What strain along [0001] under uniaxial stress gives Li3AlH6 (R-3) the wanted volume per atom

Aim of these runs: find the strain along [0001] under uniaxial stress at which the volume per atom of Li3AlH6 (R-3) comes to 8.57 Å³ within 0.01 Å³. Method: PET-OMAD-S, program: UPET 0.3.1. The settings available to me are 0, +1, +2 and +3 %, and no others.

At 0 % the first run gives 8.53 Å³. The last result is too low, and stretching a crystal usually gives it more volume. I therefore chose +1 % as the next setting. Result: 8.57 Å³. Close enough to 8.57 Å³. I stop the search after two runs.